We ask at which pressure the lattice parameter c of GeSn2C (P-4m2) reaches 5.62 Å, within 0.01 Å. We answer this with r2SCAN calculations in the unnamed code. Calculations are available only at 0, 2, 4 and 6 GPa.

At 4 GPa, the first calculation yields 5.58 Å.
The current result is too low. It is known that pressure usually shortens the lattice parameters. This points to 2 GPa, which yields 5.62 Å.
This agrees with the target within the tolerance, and the search ends.